**Selecting, from crystals of space group Cm, a crystal of given formation energy**

This section searches 15 crystals of space group Cm for one whose formation energy equals -0.2539 eV/atom, allowing a deviation of 0.0500 eV/atom. Each candidate is calculated separately in UPET with PET-OMAD-S. For all candidates, the mean atomic mass is known in advance and is given below.

```
candidate    mean atomic mass (u)
AlGa3Bi3P                  111.76
ZrTaV4                      79.32
Al2Ga3As3P2                 54.98
CdPbTe2                    143.70
In2Sb2Te5Se                119.01
WMoN2                       76.95
AlIn5As2N4                  67.25
Ta2W3Si5Ge5                 94.47
Ba2Mg4Sb3As                 81.21
Nb2MoSi4Ge2                 59.93
Al3GaB2N6                   21.36
Sc3Al2InN6                  32.31
YSc3InN5                    40.86
Mg2Be4P3N                   19.16
AlGa5As6                    68.76
```

Earlier results for crystals of space group Cm show that those with a higher mean atomic mass mostly also have a higher formation energy. This tendency guides the choice of candidates here.

For YSc3InN5, the first crystal considered, the formation energy comes out as -1.5600 eV/atom.

Since the result falls short of the target, the next candidate is chosen with a higher mean atomic mass. This is In2Sb2Te5Se, with a mean atomic mass of 119.01 u, and its calculation yields -0.2149 eV/atom.

With this result, the crystal sought has been found, the target of -0.2539 eV/atom having been met after two runs.